Which of 9 films that contain gallium has an electron affinity of 3.33 eV, within 0.04 eV? To find out, the electron affinity is calculated with HSE06@PBE in GPAW 26.7.0 for one candidate at a time. Before these calculations, all structures were relaxed with PBEsol. Values of the band gap, known from earlier calculations, are available for all candidates and are gathered below.

```json
[
  {"candidate": "LiGaO2(001)", "crystal structure": "P4_12_12", "film": "9.6 Å", "band gap (eV)": 4.38},
  {"candidate": "LiGaS2(100)", "crystal structure": "Pmn2_1", "film": "9.5 Å", "band gap (eV)": 3.51},
  {"candidate": "Ga2SeS2(010)", "crystal structure": "Cc", "film": "6.6 Å", "band gap (eV)": 2.95},
  {"candidate": "AlGa2As2P(010)", "crystal structure": "Imm2", "film": "17.8 Å", "band gap (eV)": 1.49},
  {"candidate": "AlGaInP3(010)", "crystal structure": "Imm2", "film": "9.9 Å", "band gap (eV)": 1.62},
  {"candidate": "AlGa2SbAs2(100)", "crystal structure": "Pmn2_1", "film": "6.2 Å", "band gap (eV)": 0.67},
  {"candidate": "GaAlSb2(11-20)", "crystal structure": "R3m", "film": "8.7 Å", "band gap (eV)": 1.15},
  {"candidate": "YGaO3(001)", "crystal structure": "C2/m", "film": "12.0 Å", "band gap (eV)": 3.46},
  {"candidate": "Al2GaInN4(11-20)", "crystal structure": "P3m1", "film": "6.5 Å", "band gap (eV)": 2.51}
]
```

Earlier results for films that contain gallium show that those with a larger band gap mostly have a smaller electron affinity. This trend guides the choice of candidates. We begin with AlGa2SbAs2(100), which gives 4.61 eV. This is too high, so a crystal with a larger band gap comes next: LiGaO2(001), with 4.38 eV. It gives 3.32 eV. That matches the target of 3.33 eV within the tolerance, so this is the crystal that was looked for.